At which biaxial strain in its plane does BiSbS3 (single layer) reach a film height of 6.474 Å, within 0.009 Å? We answer this with PBEsol calculations in VASP. Any run has to use one of 0, +0.8, +1.6 and +2.4 %.

At +2.4 %, the first result is 6.356 Å. Since the opening run used a limiting setting and its value was too low, only one side is left to try. Running +0.8 % next gives 6.475 Å. This lies within the tolerance of the target, so the search ends after two runs. By interpolation, the setting for exactly 6.474 Å is about +0.813 %.